The search covers 11 films that contain caesium. The target is an electron affinity of 2.575 eV with a tolerance of 0.100 eV, and each candidate is calculated singly with LDA in CP2K. Before these calculations, all structures had been relaxed with r2SCAN. Earlier calculations give the band gap of each candidate. The values are listed below.

| candidate | crystal structure | film | band gap (eV) |
|---|---|---|---|
| Cs2SnBr6(111) | Fm-3m | 18.7 Å | 1.4 |
| Cs3AlF6(110) | Fm-3m | 6.5 Å | 4.7 |
| CsAgCl2(001) | Cmcm | 8.3 Å | 2.4 |
| Cs2SnCl6(111) | Fm-3m | 11.9 Å | 2.6 |
| Cs2ScCoBr6(10-10) | P-3m1 | 13.1 Å | 0.6 |
| CsCSN(100) | Pnma | 12.3 Å | 3.9 |
| CsCrCl3(100) | C2/m | 12.4 Å | 0.2 |
| CsCaBr3(10-10) | P6_3/mmc | 20.0 Å | 4.1 |
| Cs2SiF6(110) | Fm-3m | 12.5 Å | 6.5 |
| Cs2Se(001) | Pnma | 16.0 Å | 1.4 |
| Cs2MgCdBr6(10-10) | P-3m1 | 6.6 Å | 3.4 |

Among films that contain caesium, a larger band gap mostly goes with a smaller value of the electron affinity, according to earlier results. The search uses this relation.

The first candidate is CsCrCl3(100). Its electron affinity comes out as 3.130 eV. Since the result is too high, a candidate with a larger band gap is chosen. Cs2SnBr6(111) has a band gap of 1.4 eV and gives 5.132 eV. For Cs2SnBr6(111), the value moved the wrong way. The band gap alone does not determine the result. Further candidates are examined. Since the result is too high, a candidate with a larger band gap is chosen. Cs2SiF6(110) has a band gap of 6.5 eV and gives 1.543 eV. A straight line through the last two results puts the target at a band gap of about 5.0 eV. Of the remaining candidates, Cs3AlF6(110) comes nearest, with 4.7 eV. It gives 1.571 eV. This result is too low. A crystal with a smaller band gap is taken next. This is Cs2MgCdBr6(10-10), with a band gap of 3.4 eV, and it gives 2.642 eV. This is the crystal that was looked for. No further candidate needs to be examined.